**Screening crystals of space group Pm-3m for a target transverse speed of sound**

The task is to find, among 12 crystals of space group Pm-3m, one whose transverse speed of sound is 3.21 km/s to within 0.09 km/s. Each candidate is calculated separately with PET-MAD-S 1.6+D3(BJ) in UPET 0.3.1.

We begin from earlier calculations, which give the following mean nearest-neighbour distance for the candidates.

```
candidate,mean nearest-neighbour distance (Å)
Ba3CaH8,2.52
Ba3CaBr8,3.18
Na3LiH4,2.28
Ca4Se3S,2.92
Na8Se3S,2.85
Ba3CaCl8,3.01
Rb8SeS3,3.35
Rb8Se3S,3.39
Na8SeS3,2.81
BaSr3F8,2.53
Ba3SrF8,2.57
Ca4SeS3,2.86
```

The choice is guided by earlier results for crystals of space group Pm-3m, in which a larger mean nearest-neighbour distance mostly comes with a lower transverse speed of sound.

Our first choice is Ca4SeS3, and its transverse speed of sound is 3.68 km/s. To bring the value down, we pick a crystal whose mean nearest-neighbour distance is larger: Ba3CaCl8, at 3.01 Å. The result is 1.93 km/s. The linear estimate from the last two results is a mean nearest-neighbour distance of about 2.90 Å. Of the crystals left, Ca4Se3S, at 2.92 Å, is nearest, and it gives 3.21 km/s. No further crystals need to be checked, since this one is within the tolerance of the target.